### Exercise: the pressure that gives BaSnO3 (cubic perovskite) a chosen lattice parameter a

At what pressure is the lattice parameter a of BaSnO3 (cubic perovskite) equal to 4.187 Å, within 0.008 Å? We answer with PBE+D3(BJ)+SOC runs in SIESTA. We may compute the crystal at 0, 5, 10 and 20 GPa and at no other setting.

We begin at 10 GPa and obtain 4.094 Å. With the value too low and given that pressure usually shortens the lattice parameters, the search moves to 5 GPa. Result: 4.135 Å. Drawing a straight line through the last two points puts the target near -1.3 GPa. We run the nearest setting, 0 GPa, and get 4.182 Å. The result meets the target 4.187 Å within the tolerance, so no further run is needed.